## Searching crystals of space group C2 for a target band gap

We look for a crystal with a band gap of 2.03 eV, give or take 0.20 eV, among 9 crystals of space group C2. Each candidate is calculated in turn with HSE06 in VASP. All structures used here were first relaxed with r2SCAN. The mean atomic mass is known beforehand for all candidates and is given in the following table.

```
candidate,mean atomic mass (u)
SnC3O8,23.6
Si2SnO6,30.1
CuAsN2,41.6
Y2Sc4AlIn3N10,43.5
Cd2Sn2BiSb3,129.6
TiSeS,53.0
Al2In4B2Sb3As5,79.7
Cu2B2SeS3,40.5
Ni4WMo3O16,40.1
```

In crystals of space group C2, as earlier results show, the band gap mostly decreases as the mean atomic mass becomes higher. This served as our guide in the search.

We start with SnC3O8, which gives 4.84 eV. Too high, so we move to a higher mean atomic mass. The candidate Al2In4B2Sb3As5 has 79.7 u and gives 0.56 eV. A linear estimate from the last two results gives a mean atomic mass of about 60.4 u. The closest remaining candidate is TiSeS, at 53.0 u. It gives 1.94 eV. This crystal therefore meets the requirement, which completes the search after three runs.